The question now is at which share of In replaced by Ga the lattice parameter a of In2O3 (R-3c) reaches 5.3423 Å, to within 0.0300 Å. I answer it with PBE calculations in VASP 6.6.1. The runs I have available cover 0, 25, 50, 75 and 100 % and nothing in between.

Starting at 100 %, I find 5.0658 Å. My first run used a setting at one end of the range, and the value came out too low. That leaves settings on one side only, so I try 50 % next, which gives 5.3299 Å. That meets the target 5.3423 Å within the tolerance, and I stop.